Our goal: tune the biaxial strain in the (0001) plane until the mean nearest-neighbour distance of SrZn2Sb2 (P-3m1) comes to 2.8265 Å, to within 0.0030 Å. Each run is a PET-OMAD-S calculation done in UPET 0.3.1. Keep in mind that runs are possible only at 0, +1.5, +3 and +4.5 %, and at no other setting.

At +4.5 %, our first calculation comes out at 2.8570 Å. The result is too high. It helps to recall that stretching a crystal usually moves its atoms apart. Following that, we try +1.5 %, which gives 2.8285 Å. That falls within the tolerance, so we are done.